**Finding a crystal with the right change in volume per atom among zirconium-doped crystals**

Among 13 zirconium-doped crystals, which one has a change in volume per atom of -1.050 %, within 0.080 %? We calculate the change in volume per atom one candidate at a time with PBE+D3(BJ) in VASP. Earlier calculations provide the distance to the site's neighbours for all of the candidates, collected in this table:

\begin{tabular}{lrrr}
\hline
candidate & crystal structure & defect & mean distance to neighbours (Å) \\
\hline
KNbCl6 & P2\_1 & Zr-doped, cell of 32 atoms & 2.4673 \\
HfSnSeS3 & P3m1 & Zr-doped, cell of 24 atoms & 2.6216 \\
HfIN & R-3m & Zr-doped, cell of 24 atoms & 2.1739 \\
HfSnS4 & P-3m1 & Zr-doped, cell of 24 atoms & 2.5623 \\
HfSe2 & CdI2 type & Zr-doped, −1.5\% biaxial strain in the (0001) plane, cell of 27 atoms & 2.6729 \\
NbWSeS3 & P3m1 & Zr-doped, cell of 24 atoms & 2.5736 \\
Hf2Te2SeS & P3m1 & Zr-doped, cell of 36 atoms & 2.8699 \\
LiTi3S6 & P-3m1 & Zr-doped, cell of 30 atoms & 2.5260 \\
TiSnSeS3 & P3m1 & Zr-doped, cell of 24 atoms & 2.5552 \\
Hf4Te3Se3S2 & P3m1 & Zr-doped, cell of 36 atoms & 2.7793 \\
HfPtTeSe3 & P3m1 & Zr-doped, cell of 24 atoms & 2.7091 \\
Bi3SbTe6 & Cm & Zr-doped, cell of 30 atoms & 2.9376 \\
HfSnSe2S2 & P3m1 & Zr-doped, cell of 24 atoms & 2.6463 \\
\hline
\end{tabular}

For zirconium-doped crystals, earlier results show that the distance to the site's neighbours and the change in volume per atom mostly move in opposite directions, with a larger distance to the site's neighbours going along with a smaller change in volume per atom, and that guides the search. Our first pick is Zr-doped Hf4Te3Se3S2. It comes out at 0.033 %. We're above the target, so we pick Zr-doped Bi3SbTe6, whose distance to the site's neighbours of 2.9376 Å is larger. That gives -1.010 %. This is the one we wanted, and the search ends after two runs.